### Crystals of space group P3m1: selecting by minimum direct gap

Question: which of 13 crystals of space group P3m1 has a minimum direct gap of 2.1 eV, within 0.1 eV? The minimum direct gap is calculated with PBE in SIESTA, one candidate at a time. Before these calculations, the structures were relaxed with PBEsol. Known beforehand: the mean atomic mass of every candidate.

```
candidate,mean atomic mass (u)
Cd4HgS5,81
HfSi4C5,35
YAl3Ga2N6,33
YAl4BN6,24
Si5GeC6,24
AlGaInAs3,73
Cd4HgSe5,105
GaIn2BN4,46
La2YAlO6,49
Zn3CdO4,47
ZrHfTiO6,46
AlB2N3,15
Cd4HgTe5,129
```

Earlier results for crystals of space group P3m1 show a trend. Those with a higher mean atomic mass mostly have a smaller minimum direct gap. This guides the choice. For HfSi4C5, the first candidate, the calculation gives 1.4 eV. Since the result is too low, the next candidate has a lower mean atomic mass. This is AlB2N3, with 15 u. Its result: 4.2 eV. Linear estimate from the last two results: a mean atomic mass of about 30 u. The nearest remaining candidate is YAl3Ga2N6 (33 u). Result: 1.2 eV. Too low. Next comes a crystal with a lower mean atomic mass, YAl4BN6 (24 u). Result: 2.1 eV. This crystal matches the target 2.1 eV. The search stops after four runs.